This part of the work searches over share of O replaced by Se for LiNbO2 (P6_3/mmc) until its gap between filled and empty levels matches 1.78 eV to within 0.02 eV, using r2SCAN calculations in the unnamed code. We can carry out the calculations at 0, 2.78, 6.25 and 25 %, and at no other settings.

First up is the run at 0 %, which gives 1.84 eV. A value that is too high from the very end of the range narrows things down to one side. Our next run therefore used 2.78 %, and it returned 1.79 eV. That result falls inside the tolerance, which completes the search.